Using PET-OMat-S in UPET, we search for the biaxial strain in the (10-10) plane at which the mean nearest-neighbour distance of Si4Sn (R-3m) equals 2.4236 Å, give or take 0.0030 Å. Since calculations could be done at -2.4, -1.2, 0, +1.2 and +2.4 % only, the question must be answered among these values.

The first run, at -1.2 %, gives 2.3928 Å. Because stretching a crystal usually moves its atoms apart and the current value is too low, the search moves to +1.2 %. The result there is 2.4225 Å. The result is therefore acceptable and no further runs are needed.